# Biaxial strain in the (11-20) plane required for a target volume per atom of Al2GaInS6 (R3)

Target: a volume per atom of 18.660 Å³ for Al2GaInS6 (R3), within 0.040 Å³, set by biaxial strain in the (11-20) plane. Runs use PET-MAD-S 1.6+D3(BJ) in UPET. The choice of setting is restricted to 0, +1.2, +2.4 and +3.6 %.

The first run, at 0 %, gives 18.359 Å³.

The value so far is too low. Since stretching a crystal usually gives it more volume, the next setting is +1.2 %, which gives 18.635 Å³. The target 18.660 Å³ is met within the tolerance, which ends the search after two runs.